Calculations in VASP with r2SCAN are used here. They should find the pressure at which LiZnAuSn (F-43m) reaches a lattice parameter a of 6.3908 Å, within 0.0070 Å. Each run must use one of the listed settings. These are 0, 1.5, 3, 4.5 and 6 GPa.

We start at 1.5 GPa. The result is 6.4953 Å.

Our value is too high. Because pressure usually shortens the lattice parameters, the search moves toward 4.5 GPa. That run gives 6.4251 Å.

Draw a straight line through the last two results. It hits the target at about 6.0 GPa. We run the nearest setting, 6 GPa, and get 6.3946 Å.

That is close enough to 6.3908 Å. The search stops after three runs.